This section identifies which of 10 crystals of space group Fm-3m has a density of 7.21 g/cm³, within 0.20 g/cm³. We calculated candidates one by one with PBEsol in GPAW.

The table gives the mean atomic mass, known beforehand for all candidates.

```
candidate  mean atomic mass (u)
Sr3WO6                       54
TiSn2BiO6                    59
Ca3WO6                       40
Au3Mo                       172
Rb2VF6                       37
Ba2MgMoO6                    49
NiCu7                        63
LaYAl2O6                     38
ZrTiGe2O6                    38
BaSrTi2O6                    42
```

For crystals of space group Fm-3m, earlier results show that the density is mostly higher where the mean atomic mass is higher. The search made use of this.

For Rb2VF6, the first candidate, the density is 3.62 g/cm³. The result falls short of the target. TiSn2BiO6, with its higher mean atomic mass of 59 u, gives 7.10 g/cm³. It is therefore the crystal we were looking for. The search took two runs.